Among 9 films with (100) faces, which one has a work function of 4.175 eV (within 0.100 eV)? We compute candidates singly with PBE in SIESTA.

From earlier calculations we already know the mean nearest-neighbour distance of every candidate. The table collects these values.

```
candidate           crystal structure                     film  mean nearest-neighbour distance (Å)
Ba4Sr(100)                       I4/m                    5.4 Å                                 4.12
BaZn2Al2(100)                       –   9 Å, Zn at the surface                                 2.80
CuAgSb(100)                         –   8 Å, Ag at the surface                                 2.68
TaWMo(100)                       Fmm2                    6.3 Å                                 2.61
ZrCo2Si2(100)                  I4/mmm                    3.7 Å                                 2.33
AgPd2Sn(100)                        –   7 Å, Pd at the surface                                 2.84
Ti2Mo3(100)                         –  13 Å, Ti at the surface                                 2.65
Ni2SiGe(100)                        –   9 Å, Ge at the surface                                 2.35
Li10Mg2Cd5Ag3(100)                  –  11 Å, Mg at the surface                                 2.75
```

Earlier results on films with (100) faces guide the search. In that group, crystals whose mean nearest-neighbour distance is larger mostly have a smaller work function.

Ba4Sr(100) comes first. Its work function is 0.660 eV.

Since the value is too low, we choose CuAgSb(100), with a smaller mean nearest-neighbour distance of 2.68 Å, and obtain 4.210 eV.

This meets the target 4.175 eV, so this crystal is the one we look for. The search ends after two runs.